The task is to find a strain along [100] under uniaxial stress for LuGaIn2 (P4/mmm). At that strain along [100] under uniaxial stress, the mean nearest-neighbour distance should be 3.1066 Å, within 0.0010 Å. Calculations with PBEsol in VASP answer this. The settings at which a calculation may be performed are restricted to -0.8, 0, +0.8 and +1.6 %.

The search begins at 0 %. There the value is 3.0896 Å.

So far the result was too low. It is known that stretching a crystal usually moves its atoms apart. That pointed to +0.8 % as the next setting. The run gave 3.0972 Å.

The last two runs give a straight line. That line hits the target at roughly +1.79 %. So the next run is at +1.6 %. It yields 3.1061 Å.

The value is close enough to the target. No further runs are needed.